The aim is to find the strain along [110] under uniaxial stress at which the density of LiPt7 (Fm-3m) reaches 18.915 g/cm³, within 0.008 g/cm³. Calculations with PBE in VASP 6.6.1 answer this. Only the settings -0.8, 0, +0.8 and +1.6 % were available for the runs.

Run one is at 0 %, with a result of 18.856 g/cm³. The result so far is too low. It is known that stretching a crystal usually lowers its density. The next run therefore uses -0.8 %. It gives 18.910 g/cm³. This is close enough to the target value of 18.915 g/cm³. The search therefore ends.